## The biaxial strain in the (0001) plane at which MgCdSn2O6 (R3) attains a prescribed mean nearest-neighbour distance

This section seeks the biaxial strain in the (0001) plane for which MgCdSn2O6 (R3) attains a mean nearest-neighbour distance of 2.0922 Å, allowing a deviation of 0.0020 Å. The mean nearest-neighbour distance is calculated with PBEsol using VASP. Runs were possible at -2, -1, 0, +1 and +2 % only, and the discussion below is confined to these settings.

The first calculation, at 0 %, gives 2.0715 Å.
At +2 %, the calculation gives 2.0920 Å. This setting was selected because the preceding value was too low and because stretching a crystal usually moves its atoms apart.
As this value is within the tolerance of the target, the search is concluded, having required two runs in total.